## Setting the volume per atom of TaC (rock salt) through the pressure

For TaC (rock salt), a volume per atom of 11.12 Å³ is wanted, within 0.02 Å³. The pressure that gives it is found from PBE calculations in Quantum ESPRESSO. Only the settings 0, 2.5, 5, 7.5 and 10 GPa are available for runs.

The search is started at 7.5 GPa. The result is 10.95 Å³.

5 GPa is chosen next. The reason is that the current value is too low and pressure lowers the volume per atom. The run at 5 GPa gives 11.03 Å³.

A straight line through the last two runs reaches the target at about 2.2 GPa. The nearest available setting is 2.5 GPa. It gives 11.12 Å³.

The target of 11.12 Å³ is therefore reached within the tolerance. The search stops here.